Screening crystals that contain platinum for a prescribed density of states near the Fermi level

To identify which of 12 crystals that contain platinum has a density of states near the Fermi level of 1.94 states/eV per atom within 0.05 states/eV per atom, we compute the density of states near the Fermi level of individual candidates sequentially with PBEsol in ABINIT 10.8.3. All calculations were performed on structures previously relaxed at the PBE level.

The candidates and their known mean atomic mass are listed as follows.

| candidate | mean atomic mass (u) |
|---|---|
| CoPtB2 (I-4m2) | 68.91 |
| Pt2Rh (CdI2 type) | 164.36 |
| HfCo2PtSi4 (Pm) | 75.47 |
| CoPtO2 (R-3m) | 71.50 |
| PtSi (Pnma) | 111.58 |
| PtMo3 (Pm-3n) | 120.73 |
| CoPtSi4 (P4/mmm) | 61.06 |
| CaPt2 (cubic Laves) | 143.41 |
| TaNbPtRu5 (Pmm2) | 121.79 |
| V3Pt (Pm-3n) | 86.98 |
| PtIrSi2 (P2_1/m) | 110.87 |
| Ti3Pt (Pm-3n) | 84.67 |

Among crystals that contain platinum, previous calculations indicate that a higher mean atomic mass generally accompanies a higher density of states near the Fermi level, and the selection is made accordingly.

The initial candidate, PtMo3, returns a density of states near the Fermi level of 1.06 states/eV per atom. The value lies below the target. The next candidate, Pt2Rh, has a higher mean atomic mass of 164.36 u and gives 1.93 states/eV per atom. With this result, the desired crystal has been found after two runs in total.